Which of 11 crystals of space group I4_1md has a mean nearest-neighbour distance of 2.43 Å, within 0.03 Å? The mean nearest-neighbour distance is calculated with r2SCAN in the unnamed code, one candidate at a time.

The mean atomic mass of each candidate is already known:

| candidate | mean atomic mass (u) |
|---|---|
| LuAgSeS | 98.5 |
| WMoN | 97.9 |
| Au2BrCl | 127.3 |
| LaGaGe | 93.8 |
| LuAuSeS | 120.7 |
| VMoN | 53.6 |
| IrWO4 | 73.3 |
| LuCuSeS | 87.4 |
| NiAsO4 | 32.9 |
| LaInAs | 109.6 |
| AlIrO4 | 47.2 |

Earlier results for crystals of space group I4_1md show that those with a higher mean atomic mass mostly have a larger mean nearest-neighbour distance. Used this to choose the next candidate.

First candidate: IrWO4, mean nearest-neighbour distance 1.96 Å. Going to a higher mean atomic mass because the value is too low: LaInAs, mean atomic mass 109.6 u, result 2.91 Å. Linear estimate from the last two results: target near a mean atomic mass of 91.3 u. Closest remaining candidate is LaGaGe (93.8 u). Result: 2.71 Å. Going to a lower mean atomic mass because the value is too high: LuCuSeS, mean atomic mass 87.4 u, result 2.47 Å. Stopping the search here. Judging by the results and the rule behind the search, the wanted mean atomic mass should lie between 73.3 u and 87.4 u, and there is no untried candidate in that range. Closest so far is LuCuSeS at 2.47 Å, against a target of 2.43 Å.